## Worked solution: matching the ionisation energy of SnC (zinc blende) by choice of thickness of a hydrogen-capped film with (110) faces

The task is to find the thickness of a hydrogen-capped film with (110) faces that brings the ionisation energy of SnC (zinc blende) to 4.49 eV within 0.02 eV. I use PBEsol in GPAW 26.7.0 for each run. I can only carry out calculations at 3.6, 5.3, 7.1 and 8.9 Å and at no other setting.

I start at 3.6 Å, which gives 4.99 eV. Starting from the extreme setting gave a value that is too high, so I move inward to 5.3 Å. The result is 4.68 eV.

The result improved but is not there yet, so I continue in the same direction to 7.1 Å, finding 4.56 eV. That moved toward the target but fell short. I continue to 8.9 Å and get 4.50 eV. That is close enough to the target of 4.49 eV, and I stop.

All runs from the steps above are listed below in the order I made them.

| thickness (Å) | ionisation energy (eV) |
|---|---|
| 3.6 | 4.99 |
| 5.3 | 4.68 |
| 7.1 | 4.56 |
| 8.9 | 4.50 |